Screening crystals of four elements by transverse speed of sound

I searched 11 crystals of four elements for a transverse speed of sound of 1.890 km/s, allowing 0.090 km/s. The calculations were made with PET-OMat-S in UPET 0.3.1, one candidate after another.

Earlier calculations provide the mean nearest-neighbour distance for all of the candidates, which I list here.

\begin{tabular}{lr}
\hline
candidate & mean nearest-neighbour distance (Å) \\
\hline
RhIrWMo (Pmmm) & 2.763 \\
Ni4PtSi2Ge (Pmm2) & 2.379 \\
Ga3In4Sb6As (R3m) & 2.722 \\
CrCdTeSe (R3m) & 2.641 \\
Hf5WMo2N8 (Pm) & 2.223 \\
Cd4Te2SeS (P4/mmm) & 2.942 \\
LiTl2Bi3Se6 (C2/m) & 2.979 \\
Ba2TiTaO6 (P4/mmm) & 2.188 \\
InBSbP (R3m) & 2.201 \\
CoCuAgSn (Pmmm) & 2.677 \\
Al4InAs2P3 (Cm) & 2.426 \\
\hline
\end{tabular}

For crystals of four elements, earlier results indicate that the transverse speed of sound is mostly lower where the mean nearest-neighbour distance is larger. The choice of candidates followed this.

1. The first calculation, for Ga3In4Sb6As, gave 2.005 km/s.
2. That is too high, so I took a crystal with a larger mean nearest-neighbour distance next: RhIrWMo, with a mean nearest-neighbour distance of 2.763 Å. It gave 3.122 km/s.
3. This went against the rule of thumb: with RhIrWMo, the value moved further from the target. Evidently the mean nearest-neighbour distance is not the only factor, and I continued. As the value was too high, I moved to LiTl2Bi3Se6, whose mean nearest-neighbour distance of 2.979 Å is larger. It gave 1.476 km/s.
4. Joining the last two results by a straight line suggests a mean nearest-neighbour distance of about 2.925 Å. I took Cd4Te2SeS (2.942 Å), the nearest of those left, and obtained 1.966 km/s.

That result identifies the crystal I was looking for, and no further candidates were examined.